**The biaxial strain in the (0001) plane at which BN (R3m) reaches a chosen band gap**

The band gap of BN (R3m) depends on the biaxial strain in the (0001) plane, and the task is to find the setting at which it equals 6.30 eV within 0.01 eV. All calculations use DD-RSH-CAM in VASP. The crystal structures used here had been relaxed beforehand with r2SCAN+rVV10. Only the settings -1, 0, +1 and +2 % are available for the runs.

The initial run is made at 0 % and gives 6.45 eV.

Because the result is too high and a single run cannot reveal the direction to take, a further calculation follows at +2 %. It gives 6.30 eV. This is close enough to the target to end the search, which took two runs in total.